Problem: find the pressure for which the volume per atom of ZnNiCu2 (P4/mmm) is 11.01 Å³, within 0.02 Å³. Method: calculations with PET-OMAD-S, carried out in UPET. We are restricted to runs at 0, 1.5, 3, 4.5 and 6 GPa.

A first run is made at 0 GPa, and it gives 11.40 Å³.

It is known that pressure lowers the volume per atom. Since the value so far is too high, this points the search toward 1.5 GPa, and that setting gives 11.30 Å³.

The linear estimate from the last two runs is about 5.9 GPa. The closest setting we can use is 6 GPa, and there the result is 11.02 Å³.

The search is therefore complete after three runs, with the result within the tolerance.